At which biaxial strain in the (001) plane does the volume per atom of GeO2 (rutile) reach 9.503 Å³, within 0.010 Å³? This is answered with rigid-ion Morse calculations in LAMMPS. Only the following settings can be run: 0, +0.75, +1.5 and +2.25 %.

Run 1 is at 0 %. It gives 9.404 Å³. So far the result is too low. From physics we know that stretching a crystal usually gives it more volume. Following that, the next run is at +0.75 %, which gives 9.501 Å³. The result falls within the tolerance. No further runs are needed.